AlN (zinc blende): setting the bulk modulus by share of Al replaced by In

Target: a bulk modulus of 132.13 GPa ± 4.00 GPa for AlN (zinc blende), by adjusting the share of Al replaced by In. Calculations: optB88-vdW, SIESTA. Runs are only possible at the settings 0, 25, 50, 75 and 100 %.

At 100 %, the calculation gives 110.12 GPa. Since the first run already sat at the end of the range and fell short of the target, only settings on one side are left. Next is 50 %: 148.61 GPa. The last two runs, joined by a straight line, point to about 71 %. The closest setting we can use is 75 %, giving 130.51 GPa. The result lies within the tolerance, and the search ends after three runs.